## Strain along [001] under uniaxial stress required for a given density in In2TeS (Fmmm)

The strain along [001] under uniaxial stress giving a density of 5.419 g/cm³ ± 0.005 g/cm³ for In2TeS (Fmmm) is sought. Runs are made with PET-MAD-S 1.6 in UPET 0.3.1. No settings other than -1.6, -0.8, 0, +0.8 and +1.6 % can be run.

Run 1, at 0 %: 5.397 g/cm³. The value so far is too low. Since stretching a crystal usually lowers its density, the next setting was taken on the side this indicates: −0.8 %, which gave 5.419 g/cm³. The value is within the tolerance, and the search was stopped here, after two runs.